### Search over biaxial strain in the (110) plane for a chosen in-plane stress in V3Co (Pm-3n)

The question is which biaxial strain in the (110) plane gives V3Co (Pm-3n) an in-plane stress of 7.618 GPa, within 0.800 GPa. It is answered by calculations with r2SCAN, carried out in the unnamed plane-wave code. Calculations are available only at the following settings: -2, -1, +1 and +2 %.

The search begins at +1 %, which gives 3.915 GPa. Because more stretching needs more tensile stress, a value that is too low points the search towards +2 %, where the result is 7.500 GPa. With 7.500 GPa at +2 %, the target is reached.